Candidates with a given elastic constant C33 from crystals of space group P3m1

This section looks for a crystal among 12 crystals of space group P3m1 whose elastic constant C33 is 464 GPa, within 6 GPa. Candidates are calculated one after another with PBEsol in CP2K 2026.2. For each candidate, the mean nearest-neighbour distance is already known from earlier calculations:

| candidate | mean nearest-neighbour distance (Å) |
|---|---|
| Al3SbAs2 | 2.51 |
| ScInO3 | 2.12 |
| SiGe | 2.40 |
| Pb2SbCl | 3.06 |
| Pb4TeSeS2 | 2.93 |
| LuYO3 | 2.23 |
| Hg4TeSe2S | 2.65 |
| MoSiC2 | 1.93 |
| AlInSbP | 2.57 |
| YInN2 | 2.20 |
| CdGeSbN | 2.17 |
| Si5Sn | 2.39 |

For crystals of space group P3m1, earlier results suggest that the elastic constant C33 is mostly lower where the mean nearest-neighbour distance is larger. Candidates are chosen with this in mind.

Starting with YInN2, the calculation gives 104 GPa. With the result too low, MoSiC2 follows, having a smaller mean nearest-neighbour distance of 1.93 Å. It gives 467 GPa. This crystal is the one that was looked for, found after two runs.